Target: a density of 7.812 g/cm³ ± 0.020 g/cm³ for ZrTiPb2O6 (Amm2). Setting varied: biaxial strain in the (001) plane. Method: PBEsol in VASP 6.6.1. Runs are available only at 0, +1.5, +3 and +4.5 %.

The first run, at 0 %, gives 7.933 g/cm³. Because stretching a crystal usually lowers its density, a value that is too high calls for a move toward +3 %. That run gives 7.668 g/cm³.

The last two results, joined by a straight line, point to about +1.4 %. We run the nearest available setting, +1.5 %, and obtain 7.801 g/cm³. The value falls inside the tolerance, and the search ends here.